In this example, runs with PBEsol in Quantum ESPRESSO are made at different settings of biaxial strain in the (111) plane until the maximum zone-centre phonon frequency without LO shift of Si (diamond) lies within 1.00 cm⁻¹ of 498.16 cm⁻¹. Only the settings -1.5, 0, +1.5 and +3 % can be computed.

A first calculation at -1.5 % gives 522.78 cm⁻¹. An extreme setting was used first, and the value it produced is above the target. Because no setting lies further out, the search proceeds inward to 0 %, which gives 509.30 cm⁻¹. A linear estimate gives about +1.2 %. The next run uses the nearest available setting, +1.5 %, and yields 503.12 cm⁻¹. The last two results, joined by a straight line, meet the target at about +2.7 %. At +3 %, the available setting closest to this, the result is 498.10 cm⁻¹. This is within the tolerance, so the search ends.